**Screening crystals that contain lithium for a chosen band gap**

Task: among 11 crystals that contain lithium, find one whose band gap is 4.61 eV, within 0.10 eV. Candidates are computed one after another. We use WC in SIESTA 5.4.2. All structures had been relaxed with PBEsol before this step.

The following table shows the mean atomic mass for each candidate. These values are known in advance.

```
candidate	mean atomic mass (u)
LiVF3 (R-3)	23
LiHg3 (P6_3/mmc)	152
Li8SiO6 (P6_3cm)	12
LiNbAlBiO6 (Pm)	43
LiIO3 (P6_3)	36
LiAlFe4Se8 (F-43m)	64
Li2TaNbO6 (R3)	38
Li3AgPCl (R3m)	33
Li2Pd (P6/mmm)	40
LiAlCo4Se8 (F-43m)	64
LiCo2Si (Heusler)	38
```

We limit the rule to crystals that contain lithium. For these, earlier results show that a higher mean atomic mass mostly means a smaller band gap. The next candidate is chosen accordingly.

1. The first calculation is for LiAlCo4Se8. It yields 0.28 eV.
2. This is too low. So a crystal with a lower mean atomic mass comes next. That is Li8SiO6, with a mean atomic mass of 12 u. It gives 4.59 eV.

This crystal fits. The search is complete after two runs.